We want the electronic permittivity of Mg2SeS (I-42d) at 5.218, within 0.100. Calculations with SG4 in VASP tell us which share of Mg replaced by Zn achieves this. Before these calculations, we relax the crystal structures with r2SCAN. We treat the settings as a discrete list: 0, 25, 50, 75 and 100 %. A run at any value outside this list is not possible.

The first run, at 50 %, gives 5.446. That is too high, and one run does not show which way to go, so we try 75 %. It gives 6.044.

The change goes the wrong way. On the other side, at 0 %, we find 4.485. If we draw a straight line through the last two results, it hits the target near 35 %. At 25 %, the nearest setting, we obtain 4.945. We find no setting within the tolerance. The results for 25 % and 50 % enclose the target, 5.218, and 50 % lies closest at 5.446. Drawing a straight line between the two, we estimate the target at about 39 %.